Selection from crystals that contain titanium by volume per atom

Which of 10 crystals that contain titanium has a volume per atom of 9.9 Å³ within 0.5 Å³? To answer this, the volume per atom was calculated candidate by candidate using rev-vdW-DF2 in CP2K. For all candidates, the mean atomic mass is already known and is given in the following table.

| candidate | mean atomic mass (u) |
|---|---|
| HfTi2NbO8 (Pmmm) | 41.3 |
| TiGeSb (P4/nmm) | 80.8 |
| TiNbAl6 (C2/m) | 37.8 |
| BaSrZrTiO6 (F-43m) | 46.0 |
| TiH (P4_2/mmc) | 24.4 |
| TiTaSi4 (F222) | 56.9 |
| Hf3TiTe8 (R-3m) | 133.7 |
| Ti3Ga (P6_3/mmc) | 53.3 |
| Ti3Al2W3C4 (P-3m1) | 66.4 |
| ZrHfTiSe6 (P3m1) | 87.9 |

For crystals that contain titanium, earlier results indicate that the volume per atom tends to be larger when the mean atomic mass is higher. This was used to select the next candidate. The calculation for ZrHfTiSe6, taken first, yields 24.1 Å³. Since the value exceeds the target, TiH was taken next because of its lower mean atomic mass of 24.4 u. The result is 9.9 Å³. The result matches the target of 9.9 Å³ within the tolerance, so this is the crystal sought.